# Which share of Cl replaced by F brings the mean nearest-neighbour distance of RbCl (rock salt) to a set value?

Which share of Cl replaced by F gives RbCl (rock salt) a mean nearest-neighbour distance of 3.194 Å, to within 0.020 Å? Runs with PET-OMAD-S in UPET settle the question. For this task, you pick your runs from 0, 25, 50, 75 and 100 % and from nothing else.

A first calculation at 50 % gives 3.098 Å.

The result falls short of the target. A second run at 0 % shows the direction and gives 3.271 Å.

From a linear estimate, the target lies at about 22 %. You run the nearest setting, 25 %, which gives 3.194 Å.

With this result the search is complete.